# Finding a crystal with a chosen density of states at the Fermi level among crystals that contain tungsten

Which of these 13 crystals that contain tungsten has a density of states at the Fermi level of 0.58 states/eV per atom, within 0.02 states/eV per atom? We calculate the density of states at the Fermi level for one candidate at a time, using PBEsol in CP2K.

From earlier calculations we already know the volume per atom of each candidate. Here they are:

```
candidate   structure  volume per atom (Å³)
Ti3W3SiGe2      P-62m                15.332
IrW            P4/nmm                14.893
AlW              Cmme                15.607
WMoSi3Ge         P4mm                13.887
AgW              Cmme                16.269
TaWSi3Ge         P4mm                14.395
PtW            P4/nmm                15.299
WSiC2            P3m1                11.571
TaWCN              Cm                10.451
WC            WC type                10.283
VWSi3Ge          P4mm                13.502
CuW              Cmme                13.878
RuWSi3Ge         P4mm                13.736
```

We can use a trend seen in earlier results for crystals that contain tungsten. Those with a larger volume per atom mostly have a higher density of states at the Fermi level, which tells us where to look.

The first candidate is VWSi3Ge, which gives 0.32 states/eV per atom.

The value is below the target. We move to a larger volume per atom and pick AlW, with 15.607 Å³, which gives 0.57 states/eV per atom.

This is the one we were after, with the target of 0.58 states/eV per atom met, and the search ends after two runs.